## Effect of biaxial strain in the (001) plane on the in-plane stress of Cu2O (Pn-3m)

We want the biaxial strain in the (001) plane at which Cu2O (Pn-3m) has an in-plane stress of 0.364 GPa, to within 0.040 GPa. The runs below use rigid-ion Morse in LAMMPS 22 Jul 2025. For this question, the choice is limited to -1.5, -0.75, +0.75 and +1.5 %, since those are the only settings at which runs are possible.

Starting at -0.75 %, we obtain 0.182 GPa. The value is below the target. With only one point we cannot tell the direction, so we try +1.5 %, which gives -0.406 GPa. A straight line through the last two runs reaches the target at about -1.45 %. The nearest available setting is -1.5 %, which gives 0.346 GPa. That meets the target within the tolerance, which ends the search after three runs.